For SiGe3O8 (Immm) I look for the pressure at which the lattice parameter c comes to 6.2020 Å, within 0.0040 Å, using PET-OMat-S calculations in UPET 0.3.1. The runs I have available cover 0, 1.5, 3, 4.5 and 6 GPa and nothing in between.

To start, I take 1.5 GPa and get 6.2552 Å. So far the result is too high, and I know that pressure usually shortens the lattice parameters. That points me to 3 GPa. It gives 6.2361 Å.

Drawing a straight line through the last two results, I expect the target near 5.7 GPa. I take the closest available setting, 6 GPa, and get 6.2005 Å. That meets the target 6.2020 Å within the tolerance, and I stop.